The question is at which thickness of a film with (10-10) faces the electron affinity of LiIO3 (P6_3) reaches 2.631 eV, within 0.060 eV, and PBEsol calculations in Quantum ESPRESSO 7.5 are used to find it. Keep in mind that the available settings are limited to 4.7, 9.4, 14 and 18.7 Å.

The search begins at 18.7 Å, which gives 2.968 eV.

The first run used the setting at the very end of the range, and its result was too high, so the search continued with the settings on the only side left, beginning with 9.4 Å. It gave 2.634 eV.

That is within the tolerance of the target, so the search stops here.